Calculations with PET-OMat-S in UPET 0.3.1 determine the biaxial strain in the (11-20) plane at which the density of Si2Ge3Sn (P3m1) comes to 4.55 g/cm³, within 0.01 g/cm³. Runs can be performed at -2.4, -1.6, -0.8 and 0 % and at no other setting.

At 0 %, the first result is 4.45 g/cm³.

So far the value is too low, and stretching a crystal usually lowers its density. This points to -1.6 %, which gives 4.55 g/cm³.

The target 4.55 g/cm³ is met within the tolerance, which ends the search after two runs.